Goal of this search: a uniaxial stress of 2.3 GPa for Al2Ga2AsP3 (Pm), with a tolerance of 0.3 GPa. The setting varied is strain along [100] under uniaxial stress. Calculations use PBEsol in VASP 6.6.1. For this search, the available settings are -1.6, -0.8, +0.8 and +1.6 %. Values in between cannot be calculated.

At −0.8 %, the first run gives −1.3 GPa. Our value is too low. Because more stretching needs more tensile stress, the search moves toward +0.8 %. That run gives 1.3 GPa. By a straight line through the last two points, the target lies at about +1.42 %. The run at +1.6 %, the nearest setting, gives 2.5 GPa. That is close enough to 2.3 GPa. The search stops after three runs.

Below, the same runs are shown as a table, from first to last.

```
strain (%)  uniaxial stress (GPa)
−0.8                         −1.3
0.8                           1.3
1.6                           2.5
```